# Band gap of crystals that contain boron: locating a target value

Problem: which of 13 crystals that contain boron has a band gap of 3.613 eV, within 0.200 eV? The band gap is calculated with WC in SIESTA 5.4.2, one candidate at a time. The structures used here are those relaxed with PBEsol. The following table lists the mean atomic mass of the candidates, which is known beforehand.

| candidate | structure | mean atomic mass (u) |
|---|---|---|
| Fe2CoPtB2 | Cm | 64.6 |
| ScB4N5 | R3m | 15.8 |
| ZnCdB4H16 | Cmm2 | 10.8 |
| FeCo2NiB2 | Fmm2 | 42.3 |
| ScGaB2N4 | Amm2 | 24.0 |
| HfB2 | P6/mmm | 66.7 |
| CrFe2B3 | Amm2 | 32.7 |
| LaSc3B4O12 | R32 | 25.5 |
| HfTi2B6 | R-3m | 37.7 |
| MgCdB4H16 | Cmm2 | 8.9 |
| InBSbP | P3m1 | 69.6 |
| YAl4BN6 | P3m1 | 24.3 |
| CoB | Pnma | 34.9 |

Earlier results for crystals that contain boron show that those with a higher mean atomic mass mostly have a smaller band gap. This guides the choice of the next candidate.

First candidate: CoB, with 0.000 eV.

Since the value is below the target, we move to a lower mean atomic mass and take MgCdB4H16, whose mean atomic mass is 8.9 u. The result is 4.489 eV.

The linear estimate from the last two results is a mean atomic mass of about 14.0 u. The closest remaining candidate is ScB4N5, at 15.8 u, which gives 1.340 eV.

Linear estimate: mean atomic mass about 10.8 u. Nearest remaining candidate: ZnCdB4H16, 10.8 u. Result: 3.744 eV.

The result is within the tolerance, so this is the crystal that was looked for.